Task: pick out, from 11 crystals that contain vanadium, one with a bulk modulus of 194 GPa (within 10 GPa). The bulk modulus comes from SevenNet-0 runs in SevenNet, one crystal per run.

Below is the formation energy for each candidate. These values come from earlier calculations.

| candidate | structure | formation energy (eV/atom) |
|---|---|---|
| TaVN2 | P-6m2 | -0.91 |
| Ta2VN3 | Amm2 | -0.97 |
| TaVN2 | Imm2 | -0.98 |
| Ta3V7Ge6 | P-62m | -0.38 |
| ZrVCN | R3m | -0.97 |
| V4FeS8 | F-43m | -0.85 |
| Nb2VNi | Ama2 | -0.04 |
| VMnAlCo | F-43m | -0.39 |
| VMnBi2 | P-3m1 | 0.28 |
| Ta2VN3 | P-6m2 | -0.94 |
| Ta3VC4 | Pm-3m | -0.54 |

Among crystals that contain vanadium, a higher formation energy mostly goes with a lower bulk modulus. We use this to choose the next candidate.

1. First up is Ta3VC4, with a result of 336 GPa.
2. This is above the target. Next comes Nb2VNi, whose formation energy is higher: -0.04 eV/atom. It gives 192 GPa.

This crystal meets the target of 194 GPa. The search is complete.